This search covers 8 crystals of space group P-3m1 that contain nitrogen and targets an elastic constant C33 of 453.1 GPa within 9.0 GPa. The elastic constant C33 is calculated for each candidate in turn, with PET-OMat-S in UPET.

The table below lists the volume per atom for every candidate, taken from earlier calculations.

```
candidate,volume per atom (Å³)
HfTi2CN2,10.6
Zr4Sn2CN,17.8
TiMo2N3,10.0
Hf2Ti4CN,15.2
Ti2RuC2N,9.9
Zr8Al4CN3,16.8
YIn2N3,13.6
Sc5TiN6,11.2
```

Earlier results for crystals of space group P-3m1 that contain nitrogen show that those with a larger volume per atom mostly have a lower elastic constant C33, which guides our choice among them.

The first result, for Zr8Al4CN3, is 219.9 GPa.

The result is below the target. Next is YIn2N3, with a smaller volume per atom of 13.6 Å³, giving 287.2 GPa.

Since the value falls short, we try HfTi2CN2, whose volume per atom is smaller at 10.6 Å³. It gives 448.8 GPa.

The search ends here, since this crystal is the one that matches 453.1 GPa.